Dependence of the volume per atom of SiO2 (Ima2) on the biaxial strain in the (100) plane

At what biaxial strain in the (100) plane does the volume per atom of SiO2 (Ima2) come to 18.99 Å³, within 0.02 Å³? To find out, calculations were run with Tersoff in LAMMPS 22 Jul 2025. Calculations are available only at the settings -0.8, 0, +0.8 and +1.6 %.

The first run, at 0 %, gives 18.77 Å³. The value so far is too low. Since stretching a crystal usually gives it more volume, the next run used +0.8 %, which gave 18.89 Å³. From the last two runs, a linear estimate puts the target at roughly +1.47 %. At +1.6 %, the nearest setting available, the result is 19.00 Å³. This meets the target of 18.99 Å³ within the tolerance, and the search concludes after three runs.